A worked search through crystals of three elements for a given Young's modulus

The task is to find which of 9 crystals of three elements has a Young's modulus of 126.93 GPa, within 1.00 GPa. For this, the Young's modulus of one candidate after another is calculated with CHGNet 0.3.0+D3(BJ), using the chgnet package. Before the search is started, the known values of mean nearest-neighbour distance for the candidates are listed, taken from earlier calculations.

```
candidate        mean nearest-neighbour distance (Å)
Hg2SeS (R3m)                                    2.59
HfWO5 (Cc)                                      1.89
Cd4Te3S (P-43m)                                 2.66
Mg2SeS (R3m)                                    2.46
BiBrO (P4/nmm)                                  2.61
BiIO (P4/nmm)                                   2.68
Al2SeS (P-3m1)                                  2.38
Cd4TeS3 (P-43m)                                 2.59
Zn2SeS (R3m)                                    2.36
```

Earlier results for crystals of three elements show that those with a larger mean nearest-neighbour distance mostly have a lower Young's modulus. This is used to guide the choice of the next candidate.

The search is started with Mg2SeS. Its Young's modulus comes out as 14.25 GPa.

This result is too low, so a crystal with a smaller mean nearest-neighbour distance is chosen next: HfWO5, whose mean nearest-neighbour distance is 1.89 Å. It gives 126.84 GPa.

Since the result is close enough to the target, 126.93 GPa, this crystal is taken as the answer.